Search over pressure for ZrHfO4 (Cmmm): the maximum zone-centre phonon frequency without LO shift should come to 822.87 cm⁻¹ within 3.00 cm⁻¹. Calculations: PBEsol, Quantum ESPRESSO. The available settings are 0, 4, 8 and 12 GPa, and no runs can be made at other values.

Initial setting 0 GPa gives 780.13 cm⁻¹.

With the first run at one end of the range and its value too low, there is only one direction left to search. 8 GPa comes next and yields 821.54 cm⁻¹.

This meets the target: 8 GPa, with 821.54 cm⁻¹.